# Tuning the lattice parameter c of LaTi2SbO6 (Cm) through the pressure

For LaTi2SbO6 (Cm), the pressure is varied until the lattice parameter c reaches 7.6407 Å within 0.0100 Å, with each run calculated by PBEsol in GPAW 26.7.0. The choice is limited to 0, 4, 8 and 16 GPa, because runs were possible only at these settings.

At 0 GPa, the first calculation gives 7.9091 Å. Up to this point the value was too high. It is known that pressure usually shortens the lattice parameters, so the search moved to 4 GPa and obtained 7.8164 Å. From a straight line through the last two runs, the target should be reached near 11.6 GPa. The run at 8 GPa, the nearest available setting, gives 7.7496 Å. A linear estimate from the last two runs puts the target at about 14.5 GPa, so the next run is at 16 GPa, the nearest setting available. It gives 7.6441 Å. The difference from the target is within the tolerance, and the search was complete after four runs.